Finding the biaxial strain in the (0001) plane at which BaCaF4 (R-3m) reaches a set band gap

Goal: a band gap of 6.412 eV for BaCaF4 (R-3m), within 0.008 eV, by adjusting the biaxial strain in the (0001) plane. All runs use PBE in Quantum ESPRESSO 7.5. Runs are possible at -1, 0, +1 and +2 %, and at no settings outside this list.

At +1 %, the first calculation yields 6.393 eV.

This is too low. To learn which way to move, I run a second point at 0 %, which gives 6.433 eV. Between the neighbouring settings 0 % and +1 % the result passes 6.412 eV, but it lands within the tolerance at neither. The nearest result is 6.393 eV, at +1 %. A straight-line estimate places the target at about +0.5 %.